## Picking, from crystals that contain lead, a crystal with a chosen band gap

Suppose a band gap of 2.030 eV is required, within 0.100 eV. Which of 16 crystals that contain lead provides it? We calculate candidates one at a time, using SIESTA with PBEsol. For each candidate, the formation energy from earlier calculations is listed here.

```
candidate,formation energy (eV/atom)
Mn2Pb2AsP (P4mm),-0.066
Pb3SbP (Pmm2),0.206
TlPb3 (Fm-3m),0.021
ZrHfTiPb3O9 (P3m1),-2.577
SnPb2Te2Se (P-3m1),-0.431
SiPbC2 (R3m),0.875
BaTiSnPbO6 (P4_2/mmc),-2.417
CdPb4Se5 (I-4m2),-0.341
LaPb3 (Cu3Au type),-0.464
ScTaPb2O6 (P4/mmm),-2.513
PbO2 (Pa-3),-0.827
SrTi2PbO6 (Fm-3m),-2.965
SiGePbN4 (I2_12_12_1),-0.131
TaPbO3 (cubic perovskite),-2.200
CdPb2SeS2 (P-3m1),-0.600
CuSn2Pb2 (Ccc2),0.088
```

For crystals that contain lead, a higher formation energy mostly goes with a smaller band gap, as earlier results show. We use this to choose. For ZrHfTiPb3O9, the first candidate, the result is 2.684 eV. To bring the value down, TaPbO3 is calculated (formation energy -2.200 eV/atom, higher): 0.000 eV. Drawing a straight line through the last two points suggests a formation energy of roughly -2.485 eV/atom. We take ScTaPb2O6, with -2.513 eV/atom, and obtain 1.882 eV. In this exercise the search finds no crystal. The results so far, read with the guiding rule, narrow the formation energy of the wanted crystal to the range from -2.577 eV/atom to -2.513 eV/atom. No untried candidate has a value in that range. The best result, 1.882 eV, belongs to ScTaPb2O6.